## Finding a target surface energy among films with (11-20) faces

Among 10 films with (11-20) faces, I searched for a surface energy of 1.71 J/m² within 0.05 J/m², running PET-MAD-S 1.6+D3(BJ) in UPET for one candidate at a time. The table lists the mean nearest-neighbour distance for each candidate, from previous calculations.

```
candidate         crystal structure    film  mean nearest-neighbour distance (Å)
CdSiN2(11-20)                   R3m   7.8 Å                               1.8150
Al4GaAsP4(11-20)                R3m   5.8 Å                               2.3365
YAlO3(11-20)                   R-3c  10.6 Å                               1.9316
Cd2PCl(11-20)                  P3m1   4.3 Å                               2.4613
InAlN2(11-20)                  P3m1   9.9 Å                               1.9142
Zn4CdSe5(11-20)                 R3m   6.1 Å                               2.4164
CdSe(11-20)                wurtzite   6.5 Å                               2.5907
NaS(11-20)                 P6_3/mmc   8.9 Å                               2.4515
ScInCdO4(11-20)                 R3m   5.1 Å                               2.0433
In5As2P3(11-20)                 R3m   8.4 Å                               2.5486
```

For films with (11-20) faces, previous results show a trend: larger mean nearest-neighbour distance, mostly lower surface energy. The choice of candidates follows it.

1. CdSe(11-20) first: 0.47 J/m².
2. Too low. Moving to a smaller mean nearest-neighbour distance, I ran InAlN2(11-20) (mean nearest-neighbour distance 1.9142 Å) and got 1.73 J/m².

This crystal meets the target within the tolerance. Total: two runs.